# Target change in volume per atom in rhodium-doped crystals

The aim is to find which of 12 rhodium-doped crystals has a change in volume per atom of -2.23 %, within 0.20 %. The change in volume per atom is calculated for one candidate at a time with HSE06 in the unnamed code. For each candidate, the distance to the site's neighbours from earlier calculations is given below.

```
candidate  crystal structure                      defect  mean distance to neighbours (Å)
ZrO2                P4_2/nmc  Rh-doped, cell of 48 atoms                             1.97
Au5Sn                    R32  Rh-doped, cell of 24 atoms                             2.89
Ti                       hcp  Rh-doped, cell of 36 atoms                             2.87
CoSn2                 I4/mcm  Rh-doped, cell of 24 atoms                             2.75
Ga2O3                   C2/m  Rh-doped, cell of 30 atoms                             2.03
LiLa2FeO6                R-3  Rh-doped, cell of 40 atoms                             1.92
SiN2                    Pa-3  Rh-doped, cell of 48 atoms                             1.98
MoN                 P6_3/mmc  Rh-doped, cell of 32 atoms                             2.30
WO3                   P4/ncc  Rh-doped, cell of 32 atoms                             1.86
Ag                       fcc  Rh-doped, cell of 27 atoms                             2.88
SnS                     Pnma  Rh-doped, cell of 32 atoms                             2.41
Au                       fcc  Rh-doped, cell of 27 atoms                             2.88
```

The candidates are rhodium-doped crystals. For such rhodium-doped crystals, earlier results link a larger distance to the site's neighbours with a smaller change in volume per atom in most cases. The choice relies on this link.

The search starts with Rh-doped LiLa2FeO6, which gives 1.68 %. The value exceeds the target, so the search moves to a larger distance to the site's neighbours. Rh-doped Au5Sn, at 2.89 Å, gives -2.18 %. This crystal meets the target, which ends the search.